For B2O3 (P3_121), the strain along [0001] under uniaxial stress was sought at which the transverse strain equalled 0.109 % to within 0.008 %. All runs used PBEsol in VASP. The available runs covered -3, -1.5, +1.5 and +3 %, and nothing in between or beyond.

At +3 %, the initial run yielded -0.062 %. It was known that a crystal that is stretched in one direction usually shrinks across it. As the current value was too low, the search moved to +1.5 %, which gave -0.039 %.

The last step went the right way but not far enough, so the next run was at -1.5 %. It gave 0.045 %. A linear estimate from the last two results put the target at about -3.8 %. The run was made at -3 %, the closest setting, and gave 0.104 %. The tolerance was met, and the search ended here.